Goal: find the strain along [1-100] under uniaxial stress at which WMoN2 (P6_3/mmc) has a density of 12.855 g/cm³ within 0.009 g/cm³, using PBEsol calculations in Quantum ESPRESSO. Runs are possible only at 0, +1, +2 and +3 %.

The search begins at 0 %, with a result of 12.920 g/cm³.

It is known that stretching a crystal usually lowers its density. With the current value too high, that points to +1 %, and the run there gives 12.859 g/cm³. The target of 12.855 g/cm³ is met within the tolerance, and the search is complete after two runs.